For MnFeCoPt (Pmmm), the aim is a volume per atom of 11.44 Å³ within 0.01 Å³, reached by varying the biaxial strain in the (100) plane. The runs use PET-OMat-S in UPET. Runs can be carried out at -1, -0.5, 0, +0.5 and +1 %, and at no other setting.

The search begins at 0 %, where the result is 11.54 Å³. It is known that stretching a crystal usually gives it more volume. As the result so far is too high, the search moves to -0.5 %, where the value is 11.49 Å³. A straight line through the last two runs reaches the target at about -1.00 %. The nearest available setting is -1 %, which gives 11.44 Å³. The result therefore matches the target of 11.44 Å³ within the tolerance, and no further runs are needed.